Calculations with PBEsol in VASP are used to determine the biaxial strain in the (001) plane at which K2TaNbO6 (Amm2) has a maximum zone-centre phonon frequency without LO shift of 851 cm⁻¹, to within 2 cm⁻¹. It should be kept in mind that the calculations were restricted to -1.5, -0.75, 0, +0.75 and +1.5 %.

At 0 %, the initial run returns 870 cm⁻¹. The value lies above the target. Since one run alone cannot show the direction, we try +1.5 % next and obtain 851 cm⁻¹. With the result now inside the tolerance, the search ends. It required two runs in all.